Finding the strain along [010] under uniaxial stress that gives WMoC2 (Pmm2) a chosen volume per atom

Our task is to find the strain along [010] under uniaxial stress at which WMoC2 (Pmm2) has a volume per atom of 10.13 Å³, within 0.01 Å³. Calculations with PBEsol, run in Quantum ESPRESSO 7.5, will answer it. The choice is restricted to -1.6, -0.8, 0, +0.8 and +1.6 %, since these are the only settings at which a run can be made.

Starting at 0 %, we find 10.22 Å³. So far the value is too high. Physics gives a clear hint here: stretching a crystal usually gives it more volume. Following that hint, we move to -0.8 % and obtain 10.17 Å³. A straight line through the last two runs reaches the target at about -1.44 %. The nearest setting available is -1.6 %, which gives 10.13 Å³. This meets the tolerance, and no further runs are needed.